From a set of 11 crystals that contain indium, a crystal with a density of 3.45 g/cm³ is sought, with a tolerance of 0.10 g/cm³. The density is computed for one candidate at a time using PBEsol in the unnamed code. Each candidate is listed below together with its mean atomic mass, which is already known.

```
candidate        structure  mean atomic mass (u)
AlGaInAs2P              Cc                 65.39
Al3Ga2In4Sb3As6         Cm                 83.03
K2GaInS4               I-4                 48.87
AlGa2InBiSbAs2          Pm                 95.23
K2InBO4              F-43m                 33.48
AlGaIn2Se6              R3                 80.02
Al2InP2N              P3m1                 40.79
LiInO2            I4_1/amd                 38.44
InTe                I4/mmm                121.21
In3P2N              Cmc2_1                 70.07
InPd4Sn2Sb          I4/mmm                112.46
```

Earlier results for crystals that contain indium show that those with a higher mean atomic mass mostly have a higher density. This relation is used to guide the choice of candidates. For InTe, the first crystal considered, the calculation gives 6.94 g/cm³. The value lies above the target. The search therefore moves to AlGaInAs2P, whose mean atomic mass of 65.39 u is lower, and obtains 4.62 g/cm³. The straight line through the two latest results reaches the target at a mean atomic mass near 37.24 u. LiInO2, whose mean atomic mass of 38.44 u is the closest among those left, gives 5.86 g/cm³. The outcome for LiInO2 runs against the rule of thumb, as it moves away from the target. The mean atomic mass is therefore not a complete guide, and further candidates are considered. Being above the target, this result points to a crystal with a lower mean atomic mass. K2InBO4, whose mean atomic mass is 33.48 u, gives 3.50 g/cm³. The value agrees with the target of 3.45 g/cm³ within the tolerance, so this crystal is the one being looked for.